I wanted to find the share of Ta replaced by V at which Ta3NbO10 (Pm) has a formation energy of -2.5796 eV/atom (tolerance 0.0300 eV/atom), so I ran VASP with r2SCAN at several settings. The settings available to me are 0, 33.3, 66.7 and 100 %, and nothing in between.

I started at 100 % and got -2.5318 eV/atom. The value from my first run was too high, and that run had used the last setting available in that direction. That left one side only, so I tried 66.7 % and got -2.6602 eV/atom. I could not find a setting within the tolerance. The target, -2.5796 eV/atom, lies between what I got for 66.7 % and for 100 %, which are next to each other in the list. 100 % is closer, with -2.5318 eV/atom, and linear interpolation suggests the target would be reached near 88 %.